Pressure needed for a given lattice parameter c in AlInTe3 (P6_3/mmc)

Calculations with PBE, run in GPAW, were used to find the pressure that brings the lattice parameter c of AlInTe3 (P6_3/mmc) to 17.28 Å, allowing a deviation of 0.04 Å. Calculations for this entry are available only at 0, 2, 4 and 6 GPa.

The first run, at 0 GPa, gives 17.62 Å. Given that pressure usually shortens the lattice parameters, a result that is too high calls for a move toward 4 GPa. The run there gives 17.21 Å. The results at 0 GPa and 4 GPa enclose the target. The run at 2 GPa, which lies between them, comes out at 17.39 Å. Although 2 GPa and 4 GPa are adjacent settings whose results enclose the target of 17.28 Å, neither falls within the tolerance, so the search finds no match. Of the two, 4 GPa comes closest at 17.21 Å. A linear interpolation between them suggests the target would be reached near 3.2 GPa.